Task: find the biaxial strain in the (0001) plane at which the mean nearest-neighbour distance of AlBSb2 (R3m) reaches 2.3914 Å, within 0.0007 Å. Calculations use MACE-MPA-0 in MACE 0.3.16. The run grid is fixed at -1, -0.5, 0, +0.5 and +1 %. Points between these settings cannot be run.

The first run is at 0 %. It gives 2.3877 Å.

The value so far is too low. Since stretching a crystal usually moves its atoms apart, the next setting is +0.5 %. It gives 2.3913 Å. This is within the tolerance. The search ends after two runs.